For Mg2ZnO3 (I4/mmm), the task is to locate the biaxial strain in the (100) plane that gives an in-plane stress of -3.77 GPa, with a tolerance of 0.40 GPa. The runs are done with LDA in CP2K. It is worth keeping in mind that the runs are limited to a fixed set of settings, namely -1, -0.5, +0.5 and +1 %.

We start at +0.5 % and obtain 1.85 GPa.

Our current result is too high. We know from physics that more stretching needs more tensile stress. This points to -1 % as the next setting, and the calculation gives -3.95 GPa.

This is within the tolerance of the target, so the search ends here.

Interpolating between the calculated points gives about -0.953 % as the setting for exactly -3.77 GPa.